Picking one of the crystals of space group I-4m2 by its Young's modulus

The aim is to find, among 9 crystals of space group I-4m2, one with a Young's modulus of 69 GPa, to within 3 GPa. Candidates are calculated one after another with PBE, using the unnamed plane-wave code. For each candidate, the mean nearest-neighbour distance is already available from earlier work. The table lists them.

```
candidate  mean nearest-neighbour distance (Å)
Al3As2P                                   2.44
Si4Ge5Sn                                  2.46
GeSn3C2                                   2.32
In3As2P                                   2.64
Si9Sn                                     2.40
Ga3BiAs2                                  2.56
Ga3As2P                                   2.44
ZrHfSi2O8                                 1.72
GaIn4Bi5                                  2.92
```

To choose among the candidates, we use what earlier results show for crystals of space group I-4m2: a larger mean nearest-neighbour distance mostly comes with a lower Young's modulus.

The search begins with Si4Ge5Sn, whose Young's modulus is 117 GPa. Above the target. Next is Ga3BiAs2, with a mean nearest-neighbour distance of 2.56 Å, which is larger. The calculation gives 71 GPa. That matches the target 69 GPa within the tolerance, and the search ends after two runs.